## Picking one of the crystals of space group P3m1 by its minimum optical phonon frequency

The search runs over 9 crystals of space group P3m1. The target minimum optical phonon frequency is 97.1 cm⁻¹, within 3.0 cm⁻¹. One candidate at a time gets a PBE+D3(BJ) calculation in GPAW 26.7.0. First, the known values. Earlier calculations give each candidate's bulk modulus, as listed here.

```json
[
  {"candidate": "Ga4Te3Se", "bulk modulus (GPa)": 28.2},
  {"candidate": "ZrAsBr", "bulk modulus (GPa)": 31.6},
  {"candidate": "Be2SbI", "bulk modulus (GPa)": 29.2},
  {"candidate": "GaIn3Te2Se2", "bulk modulus (GPa)": 25.4},
  {"candidate": "RhAsI", "bulk modulus (GPa)": 57.9},
  {"candidate": "In3SbP2", "bulk modulus (GPa)": 55.1},
  {"candidate": "Zr2Se3S", "bulk modulus (GPa)": 38.4},
  {"candidate": "Be2PI", "bulk modulus (GPa)": 42.2},
  {"candidate": "Be2AsI", "bulk modulus (GPa)": 38.6}
]
```

We can lean on earlier results for crystals of space group P3m1. In those, the minimum optical phonon frequency is mostly higher where the bulk modulus is higher. So we pick candidates with that in mind.

Take GaIn3Te2Se2 first. It gives 18.6 cm⁻¹. Too low. We move to In3SbP2, whose bulk modulus is higher at 55.1 GPa. That gives 32.4 cm⁻¹. The value is below the target. Next comes a crystal with a higher bulk modulus: RhAsI, at 57.9 GPa. Its result is 98.2 cm⁻¹. That result falls inside the tolerance. The search ends here with this crystal, after three runs.